# Finding the biaxial strain in the (001) plane that gives Co3Ni3Pt2 (P-4m2) a target density

Goal of this workflow: a density of 13.65 g/cm³ (within 0.02 g/cm³) for Co3Ni3Pt2 (P-4m2), reached by adjusting the biaxial strain in the (001) plane. Each run is an LDA calculation in VASP 6.6.1. You can choose from -1.6, -0.8, 0, +0.8 and +1.6 %. Other settings cannot be run.

Our first setting is 0 %, which gives 13.59 g/cm³.

So far the value is too low, and stretching a crystal usually lowers its density. That points to −0.8 % as the next setting, and it gives 13.68 g/cm³.

No available setting meets the target. Neighbouring settings −0.8 % and 0 % bracket 13.65 g/cm³, yet both results fall outside the tolerance. Of the two, −0.8 % comes closest at 13.68 g/cm³, and linear interpolation puts the target near −0.53 %.